**How to set the share of Pt replaced by Pd so that HgPt2Te3 (P-3m1) reaches a chosen lattice parameter c**

To find the share of Pt replaced by Pd that brings the lattice parameter c of HgPt2Te3 (P-3m1) to 5.3210 Å (within 0.0030 Å), I ran a series of PBEsol calculations with VASP. You can't pick an arbitrary value here. Runs are possible only at 0, 25, 50, 75 and 100 %.

At 0 % the result is 5.3860 Å.

Too high on the first try, and that try was already at one end of the range. So the remaining candidates all lie on one side, and the next run uses 50 %, giving 5.3548 Å.

The last step helped but fell short, so the next run goes further, to 75 %. The result is 5.3394 Å.

The direction was right, but the change was too small. Going further, to 100 %, gives 5.3201 Å.

That is within the tolerance, so the search stops here.

Between the runs, 5.3210 Å itself would be hit at around 98.8 %.